At which biaxial strain in the (010) plane does the volume per atom of MnCoNiPd (Pmm2) come to 12.975 Å³, within 0.010 Å³? Calculations with PBE, run in SIESTA 5.4.2, are used to settle this. The available settings are -1, 0, +1 and +2 %, and runs at any other setting are not possible.

A first calculation at -1 % yields 12.730 Å³.

It is known that stretching a crystal usually gives it more volume. With the value so far too low, the workflow continues on the side this indicates and calculates +1 %, which yields 12.905 Å³.

The linear estimate from the last two runs is about +1.8 %. Taking the nearest available setting, +2 %, the calculation gives 12.980 Å³.

Since the result falls inside the tolerance, the search is complete after three runs.